For SrZrO3 (cubic perovskite), we look for the pressure at which the density comes to 5.551 g/cm³ within 0.010 g/cm³. All runs use PBEsol and are done in SIESTA. Runs can be done at 0, 2.5, 5 and 7.5 GPa, but not at any setting in between or beyond.

Our starting point is 0 GPa, which gives 5.322 g/cm³. So far the value is too low. Since pressure raises the density, the next setting to try is 5 GPa, which gives 5.475 g/cm³. A straight line through the last two runs reaches the target at about 7.5 GPa. The nearest available setting is 7.5 GPa, which gives 5.547 g/cm³. This result is close enough, so no further runs are needed.